Finding the share of Ga replaced by Al at which Ga3InAs4 (P-43m) reaches a target density

Calculations at the PBEsol level in the unnamed code were used to locate the share of Ga replaced by Al at which Ga3InAs4 (P-43m) attains a density of 4.5 g/cm³, to within 0.1 g/cm³. Runs can be carried out only at 0, 16.7, 83.3 and 100 %, with no intermediate settings.

The search starts at 0 % with a result of 5.4 g/cm³. With the first run placed at one end of the range of settings and its result too high, all remaining candidates lie on a single side. Among them, 83.3 % comes next, and it gives 4.5 g/cm³. The result lies close enough to 4.5 g/cm³ to fall within the tolerance, and no further runs are needed.